Target: a pressure of -2.16 GPa for MgO (rock salt), give or take 0.40 GPa. The setting to find is the biaxial strain in the plane normal to [111]. Calculations are done with PBEsol in the unnamed code. The available settings are -1.03, +0.76, +2.47 and +2.61 %. There are no runs at any other setting.

At +2.47 %, the result is -5.79 GPa. The value so far is too low. Since stretching a crystal lowers the pressure in it, the next setting to try is +0.76 %, on the side that this points to. It gives -1.91 GPa. That is close enough to -2.16 GPa, within the tolerance, so the search ends after two runs.